A search over crystals that contain tin for a given bulk modulus

The task is to pick out, from 11 crystals that contain tin, a crystal whose bulk modulus is 35 GPa within 5 GPa. Each candidate is calculated in turn with MACE-MPA-0, using MACE. The table below lists the volume per atom for each candidate, taken from earlier calculations.

| candidate | structure | volume per atom (Å³) |
|---|---|---|
| Si4Sn5C3 | Cm | 19.887 |
| V3Mn3Sn2 | Pm | 14.889 |
| Sc2SnPbO6 | R3 | 13.485 |
| SiGe4SnN8 | Pm | 13.028 |
| GeSnPb2 | P-4m2 | 35.546 |
| Ge3Sn2Te4Se | R3m | 29.468 |
| Mg2SnPBr3 | P4/mmm | 26.163 |
| Si3SnC2 | Cmc2_1 | 14.617 |
| Fe3GeSn | R3m | 15.035 |
| Nb3SnPb2O9 | P4/mmm | 13.944 |
| MnPtSn | P4_2/mmc | 20.551 |

Among crystals that contain tin, a larger volume per atom has mostly gone with a lower bulk modulus in earlier results. That helped decide which candidate to try.

The first calculation, for MnPtSn, gave 113 GPa. The value is too high, so the next choice was Ge3Sn2Te4Se, whose volume per atom is larger at 29.468 Å³. It came out at 28 GPa. A linear estimate from the last two results points to a volume per atom of about 28.734 Å³. I took Mg2SnPBr3, the nearest of those left with 26.163 Å³, and got 35 GPa. Since that is close enough to 35 GPa, this crystal is the one the search was meant to find, and the search ends after three runs.